We ask which of 10 crystals that contain germanium has a band gap of 2.16 eV, within 0.20 eV. We compute the band gap for one candidate at a time with HSE03 in the unnamed code. All structures had been relaxed with PBEsol before these calculations.

The mean atomic mass is already known for every candidate, as listed below.

```
candidate           mean atomic mass (u)
Ca2GeO4 (P-3m1)                       31
Ge3Sb4 (P31c)                        101
GaGeSbTe4 (I-4m2)                    111
GeO2 (P6_222)                         35
Sr5CaGeSnO2 (Amm2)                    70
SiGe7 (P3m1)                          67
ZrGeO4 (Cmmm)                         38
Ge3SnSe4 (Pm-3m)                      82
Mn3Ge2Pb (P6/mmm)                     86
ZrSiGe2O8 (Cmm2)                      33
```

Among crystals that contain germanium, those with a higher mean atomic mass mostly have a smaller band gap, according to earlier results. The search uses this trend.

The first candidate is GaGeSbTe4. Its band gap comes out as 0.00 eV. The value lies below the target, so we move to a lower mean atomic mass. Ge3SnSe4 has 82 u and gives 0.00 eV. Since the value is below the target, we try ZrGeO4, with a lower mean atomic mass of 38 u. This gives 2.82 eV. This exceeds the target. The next candidate has a higher mean atomic mass. We choose SiGe7, with 67 u, which yields 0.56 eV. The search ends without a match. The results so far and the search rule place the wanted crystal at a mean atomic mass between 38 u and 67 u. No untried candidate has a mean atomic mass in that range. The closest result was that of ZrGeO4, at 2.82 eV.